# Tuning the lattice parameter b of KLuAg8Sb4 (C2/m) by changing the pressure

The task: find the pressure at which KLuAg8Sb4 (C2/m) has a lattice parameter b of 4.544 Å, give or take 0.003 Å. Calculations with PBE, run in the unnamed plane-wave code, will answer it. Keep in mind that runs can only be done at the following settings: 0, 1.5, 3, 4.5 and 6 GPa.

As a first run, we take 0 GPa. This gives 4.596 Å.

So far the value is too high. Since pressure usually shortens the lattice parameters, the next setting should lie on the side this points to, so we try 3 GPa. It gives 4.558 Å.

Next, we draw a straight line through the last two points. It meets the target near 4.1 GPa, so we run at 4.5 GPa, the closest setting, and get 4.543 Å.

Since this lies within the tolerance, no further runs are needed.